Matching a wanted degree of spin polarisation near the Fermi level among crystals that contain iron

The search covers 12 crystals that contain iron. The goal is a degree of spin polarisation near the Fermi level of 69.63 %, within 2.00 %. One by one, candidates get an optB88-vdW calculation in VASP 6.6.1.

Earlier calculations give the mean nearest-neighbour distance of each candidate. The table lists them.

\begin{tabular}{lrr}
\hline
candidate & structure & mean nearest-neighbour distance (Å) \\
\hline
FeGe & P2\_13 & 2.38 \\
FeCo & R-3m & 2.50 \\
AlFe & CsCl type & 2.48 \\
Fe3As & Cu3Au type & 2.61 \\
MnGaFeCo & F-43m & 2.46 \\
FeIr3 & Cu3Au type & 2.71 \\
FeNi & WC type & 2.50 \\
FeCo & Amm2 & 2.43 \\
Fe2NiPt & P2/m & 2.59 \\
FeCo & Cmmm & 2.44 \\
FeCo3 & Cu3Au type & 2.49 \\
FeNi6Pt & P4/mmm & 2.50 \\
\hline
\end{tabular}

A rule of thumb guides the next pick. In earlier results for crystals that contain iron, those with a larger mean nearest-neighbour distance mostly have a lower degree of spin polarisation near the Fermi level. The search begins with MnGaFeCo. The calculation gives 90.18 %. Too high. Fe2NiPt has a larger mean nearest-neighbour distance, namely 2.59 Å, so it comes next. It gives 55.16 %. To bring the value up, we need a smaller mean nearest-neighbour distance. FeCo (R-3m) has 2.50 Å and gives 46.58 %. The result for FeCo (R-3m) moved away from the target, against the rule of thumb. So the mean nearest-neighbour distance is not all that counts. The search goes on. To bring the value up, we need a smaller mean nearest-neighbour distance. AlFe has 2.48 Å and gives 71.37 %. That matches the target of 69.63 %. The search ends here, after four runs.